Setting biaxial strain in the (0001) plane to reach a chosen birefringence in AlP (wurtzite)

This brief records a search for the biaxial strain in the (0001) plane that brings the birefringence of AlP (wurtzite) to 0.0912, to within 0.0010, using PBEsol as implemented in Quantum ESPRESSO. Results can be obtained at -2.25, -1.5, -0.75 and 0 %. Intermediate or additional settings are not available.

Starting at −0.75 %, the value obtained is 0.0743.
A second run is needed to find the direction, the first value being too low. It is made at −1.5 % and gives 0.0832.
From the last two runs, a linear estimate puts the target at approximately −2.17 %. The nearest setting that can be used is −2.25 %, which gives 0.0916.
This meets the target within the tolerance. The search concludes after three runs.